### ZrS2 (CdI2 type): solving for the share of S replaced by Se that yields a given lattice parameter c

The question here is at which share of S replaced by Se the lattice parameter c of ZrS2 (CdI2 type) reaches 6.0210 Å, within 0.0200 Å. We answer it with PBE+D3(BJ) calculations in the unnamed code. You can choose from 0, 25, 50, 75 and 100 %. Other settings cannot be run.

The first run, at 25 %, gives 5.8240 Å. Too low so far. A second run at 50 % will show which direction to take, and it gives 5.9083 Å. Going by a straight line through the two latest results, the target should be at roughly 83 %. So we take 75 %, the nearest available, and obtain 5.9795 Å. The last two results, joined by a straight line, point to about 90 %. Running at the nearest available setting, 100 %, gives 6.0340 Å. Since the value is within the tolerance, the workflow stops at this point.